Using MACE 0.3.16 with MACE-MPA-0+D3(BJ), I went through 12 point defects in crystals that contain strontium one at a time to find one with a defect formation energy of 1.20 eV, within 0.20 eV. For each candidate, the maximum shift of a host atom from earlier calculations is as follows.

```
candidate   crystal structure                                     defect  max. shift of a host atom (Å)
Sr3As2O8                 R-3m  O vacancy (3-fold site), cell of 51 atoms                          0.353
BaSrZrTiO6              F-43m                O vacancy, cell of 29 atoms                          0.149
SrSb2O6                 P-31m           O interstitial, cell of 28 atoms                          0.856
Sr2PdO3                  Immm          Sr interstitial, cell of 31 atoms                          0.629
BaSr2Ti3O9              P-3m1  O vacancy (site 2 of 2), cell of 29 atoms                          0.165
Sr3GeO5                 P-43m           O interstitial, cell of 37 atoms                          0.225
SrMg2Bi2                P-3m1        Mg-on-Sr antisite, cell of 30 atoms                          0.120
SrMg2CS                  P3m1           S interstitial, cell of 31 atoms                          0.506
SrO                 rock salt                O vacancy, cell of 31 atoms                          0.106
Sr2HfO4              P4_2/ncm        Hf-on-Sr antisite, cell of 28 atoms                          0.758
SrTiO3       cubic perovskite           O interstitial, cell of 41 atoms                          0.307
BaSrTi2O6                P4mm  O vacancy (site 1 of 4), cell of 29 atoms                          0.175
```

Past results on point defects in crystals that contain strontium point one way. A larger maximum shift of a host atom usually comes with a lower defect formation energy, and that helps decide what to try.

Starting with the O vacancy in BaSrZrTiO6, the calculated defect formation energy is 5.63 eV. The result is above the target, so the next candidate should have a larger maximum shift of a host atom. The Sr interstitial in Sr2PdO3 has 0.629 Å and comes out at 1.33 eV. That is the one. Finished after two runs.